Target minimum direct gap for SiC (wurtzite): a search over the thickness of a hydrogen-capped film with (10-10) faces

This section describes how I searched for the thickness of a hydrogen-capped film with (10-10) faces at which the minimum direct gap of SiC (wurtzite) equals 3.85 eV within 0.02 eV, with calculations at the HSE06@PBE level in GPAW. All calculations used structures that had previously been relaxed with PBE. Only 5.4, 10.7, 16.1 and 21.4 Å can be used as settings.

A first run at 16.1 Å results in 3.89 eV. Because the result is too high and a single point gives no direction, the next run was at 21.4 Å. It yields 3.84 eV. This falls within the tolerance, which ends the search after two runs.